# Finding the share of Te replaced by S at which ZnCd2Te3 (C2) reaches a target lattice parameter c

We sought the share of Te replaced by S at which the lattice parameter c of ZnCd2Te3 (C2) reaches 8.6974 Å, within 0.0500 Å, using Stillinger-Weber calculations in LAMMPS. Within this study, runs can be made at 0, 16.7, 50, 83.3 and 100 % and at no other setting.

Our initial setting of 100 % gives 8.0421 Å. 83.3 % was tried next, because the first run, made at the end of the range of settings, gave a value that was too low and left candidates on one side only. It gave 8.1983 Å. At 16.7 %, the setting closest to the linear estimate of 30 %, the result is 8.8168 Å. Bracketed between 16.7 % and 83.3 %, the target was approached with a run at 50 %, which gives 8.5566 Å. Linear interpolation between the results for the adjacent settings 16.7 % and 50 % reaches the target of 8.6974 Å at about 32 %, but no available setting lies there. Both results fall outside the tolerance, and the closer one, 8.8168 Å, belongs to 16.7 %.